**GaP (zinc blende): pressure needed for a given volume per atom**

Goal: find the pressure at which the volume per atom of GaP (zinc blende) reaches 18.9 Å³, within 0.1 Å³. Calculated with LDA in GPAW 26.7.0. Settings are limited to 0, 2, 4 and 8 GPa. Other values cannot be run.

Started at 0 GPa. Result: 20.1 Å³. 2 GPa is next, because pressure lowers the volume per atom and the value so far is too high. It gives 19.7 Å³.

Still short of target. Pushed on to 8 GPa. Result is 18.7 Å³. Results at 2 GPa and 8 GPa bracket the target. Tried 4 GPa. Got 19.3 Å³. None of the settings gives a result within the tolerance. The target, 18.9 Å³, lies between the results of the neighbours 4 GPa and 8 GPa. 8 GPa is nearest, with 18.7 Å³. A straight line between them gives about 6.7 GPa at the target.